PBEsol calculations in FLEUR, one candidate at a time, seek a minimum direct gap of 1.0 eV (within 0.1 eV) among 11 crystals that contain iodine. All calculations use structures relaxed earlier with PBE+D3(BJ). The table gives the mean atomic mass, already known, for every candidate.

| candidate | mean atomic mass (u) |
|---|---|
| CuAgI2 (P2_1/m) | 106 |
| CdIBr (P3m1) | 106 |
| Mg2PI (R3m) | 52 |
| PbI2 (CdI2 type) | 154 |
| LiAuICl (Pmm2) | 92 |
| LuTlPI (R3m) | 134 |
| CdI2 (R-3m) | 122 |
| NaAuICl (Pmm2) | 96 |
| Zn2IN (P3m1) | 68 |
| InAgI4 (P2/m) | 122 |
| CdI2 (P6_3mc) | 122 |

Among crystals that contain iodine, those with a higher mean atomic mass have mostly had a larger minimum direct gap in earlier results, and the choice of candidates follows this.

Starting with Zn2IN gives 0.2 eV.

Since the value is too low, the search moves to a higher mean atomic mass: CuAgI2 (106 u), giving 1.0 eV.

The value falls inside the tolerance, so the search stops with this crystal.